Calculations with SevenNet-0+D3(BJ) in SevenNet determine at which biaxial strain in the (001) plane the mean nearest-neighbour distance of Li3AsO4 (Pnma) comes to 1.8047 Å within 0.0008 Å. The available settings are limited to -1.5, -0.75, 0, +0.75 and +1.5 %.

We start at +1.5 % and obtain 1.8080 Å.

The current value is too high. Since stretching a crystal usually moves its atoms apart, the next run uses +0.75 % and gives 1.8048 Å. This satisfies the tolerance, and the search concludes.